### Screening of crystals with the rutile structure for minimum direct gap

Which of 9 crystals with the rutile structure has a minimum direct gap of 0.996 eV, within 0.100 eV? To answer this, the minimum direct gap is calculated for one candidate at a time with rev-vdW-DF2 in VASP.

For all candidates, the mean atomic mass is known already, as listed here.

```
candidate	mean atomic mass (u)
TeI2	127
SnO2	50
SI2	95
TeCl2	66
SeI2	111
MgC2	16
SrBr2	82
GeF2	37
SiO2	20
```

Previous results show a trend within crystals with the rutile structure: a higher mean atomic mass mostly goes with a smaller minimum direct gap. The search uses this to choose.

As a starting point, TeI2 is calculated, giving a minimum direct gap of 0.703 eV. Because the last result is too low, SI2 is chosen next for its lower mean atomic mass, 95 u. It yields 0.966 eV. That crystal meets the target of 0.996 eV, and the search stops here.